CoBiO3 (R3c): adjusting the biaxial strain in the (0001) plane to match a given density

In this exercise we ask at which biaxial strain in the (0001) plane the density of CoBiO3 (R3c) reaches 9.594 g/cm³, within 0.020 g/cm³. We answer it with PBEsol calculations in VASP. The available settings are limited to -2, -1, 0, +1 and +2 %.

Our first try is at 0 %, and it comes out at 9.668 g/cm³.

So far the result is too high. Here it helps that stretching a crystal usually lowers its density. Following that, we move to +1 %, which gives 9.580 g/cm³. This is within the tolerance, so the search ends here.